Calculations with HSE06@PBE in GPAW 26.7.0 are carried out on 15 films that contain tellurium, one at a time, to find one with an ionisation energy of 4.43 eV, within 0.07 eV. The geometries were taken from an earlier relaxation carried out with PBEsol. Values of the band gap from earlier calculations are available for each candidate and are shown in the table below.

```
candidate          crystal structure                     film  band gap (eV)
Zn2TeS(11-20)                    R3m                    8.1 Å            2.8
Na2Li2TeSe(11-20)                R3m                    7.1 Å            3.0
SnPbTe2(110)                       –  10 Å, Sn at the surface            0.5
SnPb3Te2Se2(100)                C2/m                   21.6 Å            0.5
HfGeTe4(110)                  Cmc2_1                    3.8 Å            1.8
Ge4SnTe5(010)                     Cm                    4.2 Å            0.7
AlInTeC(11-20)                   R3m                    5.8 Å            1.0
MgZn2Te2Se(010)                 Imm2                    6.4 Å            2.2
Ge2TeS(11-20)                    R3m                    4.0 Å            1.5
Pb3TeSeS(110)                   I4mm                    9.3 Å            1.1
NaLiGa2Te4(100)                  I-4                   10.1 Å            2.3
Te8S(100)                         C2                    3.7 Å            1.7
MgCd2Te3(010)                   Imm2                   13.7 Å            2.3
SnPbTeSe(11-20)                  R3m                    8.8 Å            1.2
Zn4TeSe3(10-10)                    –  14 Å, Te at the surface            1.9
```

The selection of candidates is guided by earlier results for films that contain tellurium, in which a larger band gap mostly goes with a higher ionisation energy. Ge2TeS(11-20) is taken as the first candidate. The calculated ionisation energy is 5.18 eV. Being above the target, this result points to a crystal with a smaller band gap. SnPbTe2(110), whose band gap is 0.5 eV, gives 4.09 eV. Fitting a straight line to the last two points gives a band gap of roughly 0.8 eV for the target. Among the candidates left, Ge4SnTe5(010), with 0.7 eV, is closest. Its result is 4.47 eV. This crystal meets the criterion, and no further candidates need to be examined.